This search looked for a crystal among 12 crystals of two elements whose maximum zone-centre phonon frequency without LO shift was 234.4 cm⁻¹ to within 10.0 cm⁻¹. Each candidate was calculated separately with PBEsol in the unnamed plane-wave code.

Values of mean nearest-neighbour distance for each candidate, taken from earlier calculations, were as follows.

```
candidate,structure,mean nearest-neighbour distance (Å)
NbW,Cmmm,2.7688
ThCd2,P6/mmm,3.0479
ThCd3,P6_3/mmc,3.0788
Ge3P4,P31c,2.3380
BaSe,rock salt,3.2742
NbPt8,I4/mmm,2.7377
V2Pd,P4/nmm,2.5520
Co2Mo,cubic Laves,2.4430
PtRu9,P-6m2,2.6182
Ta3In,P4/mmm,2.8504
ScPt3,Cu3Au type,2.7949
CdSe,P4_2/mnm,2.6095
```

Candidates were picked using a trend seen in earlier results for crystals of two elements, where those with a larger mean nearest-neighbour distance mostly showed a lower maximum zone-centre phonon frequency without LO shift.

The first candidate was Ge3P4, with a maximum zone-centre phonon frequency without LO shift of 388.8 cm⁻¹. The value was too high. The search moved to a larger mean nearest-neighbour distance with NbW (2.7688 Å), which gave 234.7 cm⁻¹. This crystal was accepted as the one sought, which ended the search.